## Finding the pressure at which KTaS3 (R3m) reaches a given change in volume per atom

Using VASP and r2SCAN, we sought the pressure at which the change in volume per atom of KTaS3 (R3m) comes to -5.755 %, with a tolerance of 0.300 %. The possible settings are 2, 4, 6 and 8 GPa, and no others.

A first calculation at 6 GPa yields -7.834 %. That is too low, and one run does not show which way to go, so a second run follows at 8 GPa. It gives -9.668 %. From a straight line through the last two runs, the estimate is 3.7 GPa. The run at 4 GPa, nearest to it, gives -5.729 %. The result is within tolerance, which ends the search after three runs.

In order of execution, the runs were as follows.

```json
[
  {"pressure (GPa)": 6, "change in volume (%)": -7.834},
  {"pressure (GPa)": 8, "change in volume (%)": -9.668},
  {"pressure (GPa)": 4, "change in volume (%)": -5.729}
]
```